Strain along [100] under uniaxial stress required for a chosen mean nearest-neighbour distance in RuSn2 (I4/mcm)

Using VASP at the r2SCAN level, we searched for the strain along [100] under uniaxial stress giving RuSn2 (I4/mcm) a mean nearest-neighbour distance of 2.770 Å, within 0.001 Å. Calculations can only be run at the following settings: -2.4, -1.6, -0.8 and 0 %.

We started at 0 %, which gives 2.792 Å. The value so far is too high. Since stretching a crystal usually moves its atoms apart, the next run uses -0.8 %, which gives 2.784 Å. From the last two runs, a linear estimate gives roughly -2.20 %. The run at -2.4 %, the closest available, yields 2.770 Å. That meets the tolerance, and the search finishes after three runs.